The density of crystals of two elements and the selection of a candidate

Calculations with PBE in the unnamed plane-wave code are used, one candidate at a time, to find which of 12 crystals of two elements has a density of 2.4 g/cm³ to within 0.4 g/cm³.

The following table gives the known mean atomic mass of every candidate.

| candidate | structure | mean atomic mass (u) |
|---|---|---|
| PdB3 | P6mm | 34.7 |
| Sn2F | P6/mmm | 85.5 |
| CdO | rock salt | 64.2 |
| AlAs4 | P-3m1 | 65.3 |
| Rh5Ir | P-6m2 | 117.8 |
| Si3B | Pmmn | 23.8 |
| ScS4 | P6/mmm | 34.6 |
| CoSi | P2_13 | 43.5 |
| CdS | NiAs type | 72.2 |
| AsTe2 | R-3m | 110.0 |
| CdMo | WC type | 104.2 |
| CdW2 | I4/mmm | 160.0 |

For crystals of two elements, earlier results indicate that a higher mean atomic mass usually comes with a higher density. The search uses this as a guide.

With AsTe2 as the first candidate, the result is 6.4 g/cm³. With the value too high, AlAs4 follows, having a lower mean atomic mass of 65.3 u. It gives 4.6 g/cm³. Since the value is too high, a crystal with a lower mean atomic mass is chosen next. This is CoSi, with 43.5 u, and it gives 6.6 g/cm³. Against the rule of thumb, CoSi lands further from the target, which shows that mean atomic mass alone does not decide the outcome. The search goes on. Next comes Si3B, chosen for its lower mean atomic mass of 23.8 u because the last result was too high, and it yields 2.4 g/cm³. Here the tolerance is met, and this crystal is the one that was looked for.